Screening crystals that contain lithium for mean nearest-neighbour distance

We seek, among 10 crystals that contain lithium, a crystal whose mean nearest-neighbour distance is 2.951 Å to within 0.040 Å. Each candidate is calculated in turn using PET-OMAD-S in UPET. Each candidate's mean atomic mass, known in advance, is given below.

\begin{tabular}{lrr}
\hline
candidate & structure & mean atomic mass (u) \\
\hline
Li2AlInSe4 & I-4 & 58.9 \\
LiCu2 & CdI2 type & 44.7 \\
LiGe2BiO6 & P4/mmm & 45.7 \\
NaLi3F4 & Pm-3m & 15.0 \\
Li4Zn4PN3 & P-43m & 30.2 \\
LiLa3Ag4 & Im-3m & 106.9 \\
NaLiTaNbO6 & C2 & 40.0 \\
Ba5NaCaLiN2 & Amm2 & 78.5 \\
LiAgSe & P4/mmm & 64.6 \\
LiGaC & half-Heusler & 29.6 \\
\hline
\end{tabular}

Earlier results for crystals that contain lithium show that those with a higher mean atomic mass mostly have a larger mean nearest-neighbour distance. This guides the choice of the next candidate. A first calculation, for NaLi3F4, yields a mean nearest-neighbour distance of 2.120 Å. The result is below target, so a higher mean atomic mass is called for. Ba5NaCaLiN2 has 78.5 u and comes out at 2.850 Å. The result falls short of the target. We therefore choose LiLa3Ag4, whose mean atomic mass is higher (106.9 u), and obtain 3.190 Å. The search stops here after three runs. The rule and the data collected up to this point place the mean atomic mass of the wanted crystal between 78.5 u and 106.9 u, and none of the remaining candidates falls in that range. Of all results, Ba5NaCaLiN2's value of 2.850 Å came closest.